### Pressure needed for a chosen lattice parameter a in LaYAl2O6 (I-42m)

Target: a lattice parameter a of 5.249 Å for LaYAl2O6 (I-42m), within 0.002 Å. Setting: pressure. Method: PBEsol in Quantum ESPRESSO. Runs can be done only at 0, 1.5, 3 and 4.5 GPa, and at no other settings.

The first run, at 3 GPa, gives 5.235 Å. The value so far is too low. Since pressure usually shortens the lattice parameters, the next run uses 0 GPa, which gives 5.262 Å. Using a straight line through the two latest runs, the estimate is about 1.4 GPa. The nearest setting available is 1.5 GPa. Result: 5.248 Å. That is within tolerance of the target, so the search stops here after three runs.